## Search among crystals of space group Cm that contain tellurium for a chosen band gap

Among 9 crystals of space group Cm that contain tellurium, one is sought whose band gap lies within 0.060 eV of 1.016 eV. Candidates are calculated one after the other, using PBE+D3 in GPAW 26.7.0. Before these calculations, each structure had been relaxed with PBEsol.

The mean atomic mass of each candidate is already known and listed below.

```
candidate      mean atomic mass (u)
Zn4Be2Te3Se3                     75
Cd3Hg2Te4S                      128
Cd4TeS3                          84
Cd4Te3S                         108
Cd2TeS                           96
Hg4TeSeS2                       134
BiSbTe2Se                       133
Zn4Be2TeSe3S2                    59
Cd3TeSeS                         96
```

Among crystals of space group Cm that contain tellurium, those with a higher mean atomic mass mostly have a smaller band gap. The search uses this as a guide.

Cd4TeS3 is calculated first. It gives 0.480 eV. The value falls short. Moving to a lower mean atomic mass, the next candidate is Zn4Be2TeSe3S2 (59 u). It gives 1.467 eV. A straight line through the last two results puts the target at a mean atomic mass of about 70 u. Of the candidates left, Zn4Be2Te3Se3 comes nearest, with 75 u. It gives 1.439 eV. Search closed without a match after three runs. The results so far and the search rule put the wanted mean atomic mass between 75 u and 84 u. No untried candidate has a mean atomic mass in that interval. The closest result was that of Zn4Be2Te3Se3, at 1.439 eV.